### Locating a specified maximum zone-centre phonon frequency without LO shift among crystals of four elements

Candidates: 9 crystals of four elements. The maximum zone-centre phonon frequency without LO shift of each is calculated in turn with MACE-MPA-0 in MACE until one reaches 785.8 cm⁻¹ within 20.0 cm⁻¹. Known mean atomic mass for all candidates:

```
candidate    structure  mean atomic mass (u)
Hf4ZnPbC2        P-6m2                126.32
LaYIn2O6          P3m1                 55.35
Zn4SiGeO8          I-4                 35.02
ZrSiGeN4            Pm                 35.42
LaTa2AlO8           P2                 54.65
Ge2BiSbTe5          Cm                123.78
Zr2TiTa5Si4       Cmm2                103.95
Mg2GeTe2O2          Cm                 58.35
RbAlCuN2         P-4m2                 40.80
```

Earlier results for crystals of four elements show that a higher mean atomic mass mostly goes with a lower maximum zone-centre phonon frequency without LO shift. This guides the choice among crystals of four elements.

Zn4SiGeO8 is calculated first. Its maximum zone-centre phonon frequency without LO shift is 836.0 cm⁻¹.

The result is above the target, so the next candidate has a higher mean atomic mass: ZrSiGeN4, at 35.42 u. It gives 772.5 cm⁻¹.

This crystal satisfies the requirement, so no further candidates are checked. Total: two runs.